Among 10 crystals of space group P3m1 that contain carbon, a crystal with a formation energy within 0.07 eV/atom of −1.01 eV/atom is sought. Each candidate is calculated in turn with optB88-vdW, using SIESTA. The table below lists the volume per atom of each candidate from earlier calculations.

```
candidate,volume per atom (Å³)
HfNbW4C6,11.06
Ti2SiCN2,9.39
In2CO,17.39
GeSn4C3,20.01
SnC,17.56
HfSiC2,13.48
HfC,14.47
HfTi4NbC6,10.86
Si4GeC3,13.98
SnPbCO,20.11
```

Among crystals of space group P3m1 that contain carbon, a larger volume per atom has mostly gone with a higher formation energy in earlier results, and the search uses this as a guide.

Starting with SnPbCO, the result is 0.01 eV/atom. The result exceeds the target. The next candidate therefore has a smaller volume per atom: Si4GeC3 (13.98 Å³), which gives 0.03 eV/atom. Against the rule of thumb, the value for Si4GeC3 departs from the target. The volume per atom is therefore only a partial guide, and the search continues. Being above the target, this calls for a smaller volume per atom. Ti2SiCN2, at 9.39 Å³, gives −1.25 eV/atom. Joining the last two results by a straight line gives about 10.25 Å³ as the volume per atom for the target. HfTi4NbC6, with 10.86 Å³, is nearest among those left and gives −0.99 eV/atom. This result lies within the tolerance, so this crystal is the one looked for.